I went looking among 14 crystals of two elements for one with an elastic constant C11 of 85 GPa (tolerance 10 GPa), running UPET with PET-MAD-S 1.6+D3(BJ) on one candidate after another. From earlier calculations, the mean nearest-neighbour distance of each candidate is already known:

```
candidate           mean nearest-neighbour distance (Å)
GaSe (P-6m2)                                       2.45
SrO (rock salt)                                    2.57
Si3N4 (Fd-3m)                                      1.80
Sb2S3 (R-3m)                                       2.70
HgS (P3_221)                                       2.39
HgTe (zinc blende)                                 2.83
CdTe (zinc blende)                                 2.82
SrTe (rock salt)                                   3.32
MgF2 (fluorite)                                    2.12
AlP (zinc blende)                                  2.36
ZrO2 (P4_2/nmc)                                    2.07
B6Sb (R-3m)                                        1.80
HfS2 (CdI2 type)                                   2.54
SiC (zinc blende)                                  1.88
```

Earlier results for crystals of two elements show that those with a larger mean nearest-neighbour distance mostly have a lower elastic constant C11, so I used that to guide my choice.

The first candidate was GaSe. Its elastic constant C11 is 100 GPa. That was too high. I tried SrO next, with a mean nearest-neighbour distance of 2.57 Å, which is larger, and found 187 GPa. This didn't follow the rule: SrO took me further from the target. Evidently mean nearest-neighbour distance doesn't decide everything, so I continued. As the result is too high, the search moves to a larger mean nearest-neighbour distance, choosing HgTe (2.83 Å). This gives 45 GPa. Following a straight line through the last two results, the target lies at a mean nearest-neighbour distance of about 2.76 Å. The nearest crystal left is Sb2S3 (2.70 Å), and its result was 84 GPa. So this is the crystal I was looking for, and I stopped after four runs.